The question is at which biaxial strain in the (0001) plane the in-plane stress of MgZn3O4 (P3m1) reaches 1.1 GPa, within 0.2 GPa. I answered it with PBEsol+D3 calculations in SIESTA. We can run the calculations at -1, -0.5, +0.5 and +1 % and at no other setting.

The first run is at +1 % and gives 1.7 GPa. So far the value is too high. The next setting follows from the fact that more stretching needs more tensile stress, which points to +0.5 %. Its result is 1.0 GPa. That meets the target within the tolerance, and the search ends there. An interpolation between the runs puts the exact value of 1.1 GPa at roughly +0.571 %.